This memo reports a search among 13 crystals that contain cobalt for one with a maximum zone-centre phonon frequency without LO shift of 261.2 cm⁻¹, to within 9.0 cm⁻¹. Candidates are calculated one after another with PBEsol using CP2K 2026.2. For guidance, the table gives the already known mean atomic mass of every candidate.

```
candidate              mean atomic mass (u)
CoSi (CsCl type)                       43.5
TaCo2Rh (P4/mmm)                      100.4
LiCo2Sn (Heusler)                      60.9
NbCoIrRu (Pmmm)                       111.3
NbCo2Ru (P4/mmm)                       78.0
Al2CoRu (P4/mmm)                       53.5
KCoO2 (R-3m)                           32.5
CoMoSi (half-Heusler)                  61.0
TiCoSi (half-Heusler)                  45.0
TiCoAs (half-Heusler)                  60.6
CoPtSi4 (P4/mmm)                       61.1
Co2AuSn (P4/mmm)                      108.4
CoRuSi2 (P4/mmm)                       54.0
```

As earlier results for crystals that contain cobalt show, a higher mean atomic mass usually means a lower maximum zone-centre phonon frequency without LO shift. Candidates are chosen with this in mind.

Starting with TiCoAs gives a maximum zone-centre phonon frequency without LO shift of 293.1 cm⁻¹. With the result too high, the search moves to CoPtSi4, whose mean atomic mass is 61.1 u, a higher value. It yields 422.7 cm⁻¹. Against expectation, CoPtSi4 lands further from the target. Mean atomic mass alone does not decide the outcome, and the search goes on. With the result too high, the search moves to TaCo2Rh, whose mean atomic mass is 100.4 u, a higher value. It yields 261.8 cm⁻¹. That matches the target of 261.2 cm⁻¹, and the search ends after three runs.